Finding the biaxial strain in the (0001) plane at which Al6Ni (R-3m) has the density we want

The goal is a density of 3.651 g/cm³ for Al6Ni (R-3m), within 0.008 g/cm³. We look for the biaxial strain in the (0001) plane that gives it. The runs use PBEsol in SIESTA 5.4.2. There are runs at -3.6, -2.4, -1.2 and 0 %. Those are the only settings we can use.

Start with 0 %. The value comes out at 3.483 g/cm³. Right now we are too low. From physics, stretching a crystal usually lowers its density. So the next run should use -2.4 %. That run gives 3.598 g/cm³. Use the last two points for a linear estimate. That gives about -3.5 %. The available setting nearest to it is -3.6 %, with 3.651 g/cm³. This is close enough to 3.651 g/cm³. We are done, after three runs.